At which pressure does the density of La2AlRuO6 (P4/mmm) come to 7.559 g/cm³, within 0.009 g/cm³? The search answers this with LDA calculations in VASP. Calculations are available only at 0, 1.5, 3 and 6 GPa.

The first run is at 0 GPa. It gives 7.464 g/cm³. A result that is too low calls for a change of setting. The change is chosen because pressure raises the density. 1.5 GPa is taken next. It yields 7.513 g/cm³. A linear estimate gives about 2.9 GPa. The run is made at 3 GPa, as close as the settings allow. The result is 7.560 g/cm³. This is within the tolerance. The search ends here.